## Identifying a crystal with a given ionisation energy among films that contain oxygen

The aim was to find, among 15 films that contain oxygen, a crystal whose ionisation energy equals 6.1 eV to within 0.2 eV. Each candidate was calculated in turn using HSE06 in VASP. All calculations were carried out on structures relaxed beforehand with PBE.

The band gap of each candidate, as obtained in earlier calculations, appears in the table below.

```
candidate     crystal structure                    film  band gap (eV)
SiO2(100)              P4_12_12                   7.6 Å            7.4
MgO(001)              rock salt                  10.6 Å            4.9
ZrTiO4(100)               I-4m2                   7.8 Å            4.6
Mg2ZnO3(001)               Immm                  18.1 Å            2.9
ZrHfO4(100)               I-4m2                   4.0 Å            6.1
LaBO3(010)               P2_1/m                  10.3 Å            5.5
La2TeO2(101)             I4/mmm                   3.9 Å            2.6
YTaO4(100)                I-4m2                   6.0 Å            3.0
NbCuO3(100)                C2/m                   7.6 Å            2.7
GeO2(001)                     –   9 Å, O at the surface            3.6
Bi2SeO2(100)             I4/mmm                   3.9 Å            2.3
Si2GeO6(001)                  –  8 Å, Ge at the surface            2.9
SnO2(001)                rutile                   9.7 Å            2.0
HfO2(001)              I4_1/amd                  10.6 Å            5.1
Rh2O3(0001)                R-3c                   9.4 Å            1.9
```

In previous work on films that contain oxygen, crystals with a larger band gap were found for the most part to have a higher ionisation energy. This observation informed the order in which candidates were examined. LaBO3(010) was calculated first, with an ionisation energy of 7.5 eV. Since the value was too high, GeO2(001) was calculated next, its band gap of 3.6 eV being smaller. The result was 9.3 eV. The calculation for GeO2(001) moved the result in the wrong direction, showing that other factors besides the band gap play a part. The search went on. With the result above the target, the search moved to Rh2O3(0001), whose band gap is smaller at 1.9 eV, and obtained 6.1 eV. As the value lies within the tolerance, this is the crystal sought, found after three runs.